In this search, the setting that changes is the pressure, and the goal is a minimum direct gap of 0.216 eV for GaInAsP (Pmm2), within 0.007 eV. All runs use WC in FLEUR. The crystal structures used here had been relaxed beforehand with a different method, HSE06. Only the following settings can be computed: 0, 0.5, 1 and 2 GPa.

Starting at 0 GPa, the calculation returns 0.183 eV. The first run already used a setting at one end of the available range, and its result came out too low. That leaves only settings on one side to try, so the next run uses 1 GPa. It gives 0.261 eV. A linear estimate from the last two runs puts the target near 0.42 GPa. The nearest setting we can use is 0.5 GPa, and it yields 0.214 eV. With this, the target of 0.216 eV is met within the tolerance, and no further runs are needed.